Using PET-OMat-S in UPET, we search for the pressure at which the lattice parameter a of BaSrZr2S6 (P-6m2) lies within 0.0050 Å of 6.7692 Å. Runs are available only at 0, 0.5, 1 and 2 GPa, and no intermediate settings may be used.

We begin at 0 GPa and obtain 6.8643 Å. So far the value is too high. Since pressure usually shortens the lattice parameters, the next setting should lie on the side that corrects this, and we therefore try 1 GPa, which gives 6.8127 Å. Drawing a straight line through the last two results, we expect the target near 1.84 GPa. We therefore run at 2 GPa, the closest setting available, and obtain 6.7663 Å. The result is within the tolerance of the target, so we stop here, having made three runs.